Search for the biaxial strain in the (001) plane that brings the minimum direct gap of Zr3HfO8 (Pmm2) to 4.42 eV, within 0.01 eV. The values are calculated with PBEsol in Quantum ESPRESSO. Only the following settings are available: -3, -2, -1 and 0 %.

At 0 %, the first run gives 4.22 eV. A value that is too low at an end setting leaves one direction open. The search takes that direction. −2 % gives 4.36 eV.

By a linear estimate the target lies near −2.9 %. The nearest setting available is −3 %. Result: 4.42 eV. The target was 4.42 eV. This result is within the tolerance, so the search ends.

The runs described so far are listed below in order.

```
strain (%)  minimum direct gap (eV)
0                              4.22
−2                             4.36
−3                             4.42
```